Runs with bond-order in LAMMPS 22 Jul 2025 are used to find the strain along [111] under uniaxial stress that brings the density of CdTe (zinc blende) to 5.87 g/cm³, within 0.01 g/cm³. Calculations are available only at -2.4, -1.2, 0, +1.2 and +2.4 %.

The first result, at 0 %, is 5.85 g/cm³. The value so far is too low. Since stretching a crystal usually lowers its density, the next setting is -1.2 %, which gives 5.88 g/cm³. That is close enough to 5.87 g/cm³. The search needed two runs in all. Between the runs, exactly 5.87 g/cm³ corresponds to about -0.80 %.